### Search over strain along [0001] under uniaxial stress for a given uniaxial stress of Nb2Mo2CN3 (P3m1)

Aim: find the strain along [0001] under uniaxial stress at which the uniaxial stress of Nb2Mo2CN3 (P3m1) reaches 6.9 GPa, within 1.0 GPa. Calculations with PBEsol in VASP answer this. The available settings are -2.4, -1.2, +1.2 and +2.4 %. No other setting can be run.

The first run, at -2.4 %, gives -15.1 GPa. The value is too low. We know that more stretching needs more tensile stress. So we move to +1.2 %. The result is 7.3 GPa. The target 6.9 GPa is met within the tolerance. The search ends here.